Calculations with HSE06@PBE in GPAW 26.7.0 were run one candidate at a time to find which of 15 films that contain sodium had an ionisation energy of 3.723 eV, within 0.200 eV. The crystal structures had been relaxed beforehand with PBEsol.

For each candidate, the band gap was available from previous calculations. These values are listed here.

| candidate | crystal structure | film | band gap (eV) |
|---|---|---|---|
| Na2S(001) | Pnma | 4.2 Å | 2.471 |
| Na2O(111) | antifluorite | 16.0 Å | 3.052 |
| Na2SO4(001) | Fddd | 12.3 Å | 6.631 |
| Na4SnS4(001) | P-42_1c | 13.9 Å | 3.110 |
| NaLaS2(110) | I4_1/amd | 8.1 Å | 3.620 |
| Na3LiS4(11-20) | P-6m2 | 4.3 Å | 2.782 |
| Na2CdSnS4(001) | I-42m | 9.9 Å | 1.282 |
| NaSb(001) | P2_1/c | 11.0 Å | 1.338 |
| Cs2NaBr3(11-20) | P-3m1 | 7.1 Å | 4.740 |
| NaBr(110) | rock salt | 16.7 Å | 4.818 |
| NaBiS2(11-20) | R-3m | 4.0 Å | 3.063 |
| Na3Li3I2Cl4(110) | P2/m | 10.4 Å | 4.210 |
| Na3YCl6(11-20) | R-3 | 14.1 Å | 6.073 |
| Na2Li2TeSe(11-20) | R3m | 4.7 Å | 3.058 |
| Rb2Na3I5(110) | – | 11 Å, Rb at the surface | 4.010 |

Among films that contain sodium, earlier results indicated that the ionisation energy was mostly higher where the band gap was larger. The search was guided by this.

First, Na2O(111) was calculated, giving an ionisation energy of 4.345 eV.

That was too high, so a crystal with a smaller band gap came next: Na2S(001), whose band gap was 2.471 eV. It gave 3.764 eV.

That result matched 3.723 eV within the tolerance, so the search stopped after two runs.